The target is a volume per atom of 14.992 Å³ for NbMoSi2Ge2 (F222), with a tolerance of 0.008 Å³. The strain along [100] under uniaxial stress is varied, and each setting is calculated with PBE in VASP 6.6.1. Only the values -2.25, -1.5, -0.75 and 0 % can be sampled in the calculations.

A first run at -1.5 % yields 15.043 Å³. The last value was too high. It is known that stretching a crystal usually gives it more volume. This points to -2.25 % as the next setting. The run gave 14.987 Å³.

This result lies close enough to the target of 14.992 Å³. The search stops after two runs. Between the runs, an interpolation puts the exact value of 14.992 Å³ at about -2.183 %.